We have 9 crystals of four elements and want one whose band gap is 6.22 eV, give or take 0.20 eV. We calculate the band gap for one candidate after another with PBE0@PBE in GPAW. We take the crystal structures as relaxed beforehand with PBE, and compute everything here on top of them. Here is the mean atomic mass for all the candidates, known before we begin:

```
candidate           mean atomic mass (u)
AlGa3In4N8 (P-4)                      50
GaInAsP (P3m1)                        73
YTaGe2O8 (I-4m2)                      45
CaHgI2F2 (R-3m)                       89
LaAl2BiO6 (P-3m1)                     50
MgZnPbS3 (Imm2)                       66
SrZrAl2O6 (Imm2)                      33
Ba2ZnBiAs (Ima2)                     125
LiAg3Br2Cl2 (P4mm)                    70
```

We lean on a trend from earlier results. In crystals of four elements, the ones with a higher mean atomic mass mostly show a smaller band gap, and that tells us where to look. We start with LiAg3Br2Cl2, and its band gap comes out at 2.89 eV. Too low. We move to a lower mean atomic mass and take SrZrAl2O6, whose mean atomic mass is 33 u. It gives 6.19 eV. This crystal fits 6.22 eV, and the search ends here after two runs.